Searching among crystals of space group Imm2 for a chosen mean nearest-neighbour distance

The search covers 12 crystals of space group Imm2, with the goal of a mean nearest-neighbour distance of 2.63 Å within 0.01 Å. One candidate at a time is calculated with LDA, run in SIESTA. Each candidate's mean atomic mass, which is already available, is given in the table below.

| candidate | mean atomic mass (u) |
|---|---|
| Ge9Sn | 77 |
| Nb2WSnSe8 | 93 |
| AgAuSn2 | 136 |
| Li2GeTe3 | 78 |
| BaSr3BiSb | 122 |
| Ga2InAs3 | 80 |
| In5Sb3P2 | 100 |
| Mo2Te3Se | 109 |
| Si3C2 | 22 |
| GeSn | 96 |
| ZnCd2Hg2Te5 | 133 |
| Mo2TeS3 | 69 |

The search is guided by a trend seen in earlier results for crystals of space group Imm2, where a higher mean atomic mass mostly comes with a larger mean nearest-neighbour distance. For Li2GeTe3, the first candidate, the result is 2.61 Å. Since the last result is too low, Ga2InAs3 is chosen next for its higher mean atomic mass of 80 u. The calculation gives 2.47 Å. Against the rule of thumb, Ga2InAs3 gave a value further from the target. The mean atomic mass alone does not decide the outcome, and the search goes on. Since the last result is too low, GeSn is chosen next for its higher mean atomic mass of 96 u. The calculation gives 2.61 Å. Joining the last two results with a straight line points to a mean atomic mass of about 98 u. Among those still untried, In5Sb3P2 (100 u) is nearest, and its result is 2.62 Å. This crystal meets the requirement, and the search is complete after four runs.